## Finding the biaxial strain in the (0001) plane that gives Ti3C2 (R3m) the wanted mean nearest-neighbour distance

Goal: find the biaxial strain in the (0001) plane at which Ti3C2 (R3m) has a mean nearest-neighbour distance of 2.1265 Å, give or take 0.0020 Å. Method: PBE in Quantum ESPRESSO 7.5. Calculations were possible at 0, +1, +2 and +3 %, and at no other settings.

The first calculation, at +2 %, gives 2.1161 Å.

The value so far is too low. Since stretching a crystal usually moves its atoms apart, the next run goes to +3 %, which gives 2.1265 Å.

That is within the tolerance, so the search stops here.